This search looks for the biaxial strain in the (111) plane that brings the maximum zone-centre phonon frequency without LO shift of Cu2O (Pn-3m) to 675.4 cm⁻¹ within 2.0 cm⁻¹, using LAMMPS 22 Jul 2025 with rigid-ion Morse. Only the following settings are available for runs: -1.2, 0, +1.2 and +2.4 %.

At 0 %, the first calculation comes out at 706.0 cm⁻¹.
This is too high. To find out which way the value moves, we make a second run at +2.4 % and get 675.2 cm⁻¹.
That is close enough to 675.4 cm⁻¹, and the search ends after two runs.